The question was which of 11 tin-doped crystals that contain platinum comes to a change in volume per atom of 2.139 %, within 0.070 %. I calculated the change in volume per atom one candidate at a time with PBE in VASP 6.6.1.

From earlier calculations, the distance to the site's neighbours of each candidate is already known, as the table below shows.

| candidate | crystal structure | defect | mean distance to neighbours (Å) |
|---|---|---|---|
| Pt3SiGe | Cmcm | Sn-doped, cell of 30 atoms | 2.710 |
| PtSb2 | Pa-3 | Sn-doped, cell of 24 atoms | 2.759 |
| Al8Cu2PtIr | C222 | Sn-doped, cell of 36 atoms | 3.051 |
| Al4CuPt | I422 | Sn-doped, cell of 24 atoms | 3.078 |
| Ti6Al16Pt7 | Fm-3m | Sn-doped, cell of 29 atoms | 2.891 |
| MnPtSb | half-Heusler | Sn-doped, cell of 24 atoms | 2.712 |
| Mg2Pt | antifluorite | Sn-doped, cell of 24 atoms | 2.705 |
| InPt5As | P4/mmm | Sn-doped, cell of 28 atoms | 2.876 |
| YPtSb | half-Heusler | Sn-doped, cell of 24 atoms | 2.858 |
| GaInPt | half-Heusler | Sn-doped, cell of 24 atoms | 2.761 |
| AlPt3 | I4/mcm | Sn-doped, cell of 32 atoms | 2.843 |

Since earlier results for tin-doped crystals that contain platinum show that a larger distance to the site's neighbours mostly comes with a larger change in volume per atom, I let this guide the choice.

I started with Sn-doped GaInPt, whose change in volume per atom came out at 1.498 %. To bring the value up, the next candidate needed a larger distance to the site's neighbours, so I took Sn-doped YPtSb (2.858 Å), which gave 0.285 %. The rule of thumb failed for Sn-doped YPtSb, whose result lay further from the target, so the distance to the site's neighbours alone does not settle it. The search continued from that point. Since the result was below the target, I moved to Sn-doped Al8Cu2PtIr, with a larger distance to the site's neighbours of 3.051 Å, and got 1.370 %. Being too low, the result pointed to a crystal with a larger distance to the site's neighbours. That was Sn-doped Al4CuPt, at 3.078 Å, with a result of 2.132 %. That matches 2.139 %, so this crystal is the one the search was after.